The aim here is to find the strain along [100] under uniaxial stress at which Nb6C5 (C2/m) has a uniaxial stress of 4.144 GPa to within 0.900 GPa. We address this with PBE in SIESTA. Runs are available at -2.4, -1.2, +1.2 and +2.4 % and at no other settings.

At +2.4 %, the starting point, the result is 8.530 GPa.

The value so far is too high. Since more stretching needs more tensile stress, the next run moved to −1.2 %, which gave −4.601 GPa.

From a straight line through the last pair of results, the target should be reached near +1.2 %. The nearest setting available to us is +1.2 %, and it yields 4.448 GPa.

The result falls within the tolerance, so this setting is the one we keep.